**Screening crystals of space group R-3c for a target value of density of states near the Fermi level**

Which of 12 crystals of space group R-3c has a density of states near the Fermi level of 0.85 states/eV per atom, within 0.03 states/eV per atom? Calculations with PBEsol in Quantum ESPRESSO answer this, one candidate at a time.

For each of the candidates, the volume per atom has been determined in previous calculations. The values are as follows.

```
candidate  volume per atom (Å³)
VBO3                       8.78
LaCuO3                    11.30
Na2Br3                    27.90
Cu2Br3                    20.78
K2Br3                     34.62
PdF3                      13.34
Li2Br3                    22.22
TiBiO3                    11.89
NaMoO3                    11.42
LiOsO3                     9.75
NaSe3N                    25.78
LiBiSe3                   23.94
```

Previous calculations on crystals of space group R-3c indicate that the density of states near the Fermi level is mostly higher where the volume per atom is larger. This relation, limited to crystals of space group R-3c, is used to choose the next candidate. We begin with TiBiO3, for which the calculation gives 0.42 states/eV per atom. As the last result is too low, we move to LiBiSe3, whose volume per atom is larger at 23.94 Å³, and obtain 0.51 states/eV per atom. This is too low, so a crystal with a larger volume per atom comes next: K2Br3, whose volume per atom is 34.62 Å³. It gives 1.01 states/eV per atom. As the last result is too high, we move to Na2Br3, whose volume per atom is smaller at 27.90 Å³, and obtain 0.83 states/eV per atom. The value lies within the tolerance, so this is the crystal the search was meant to find.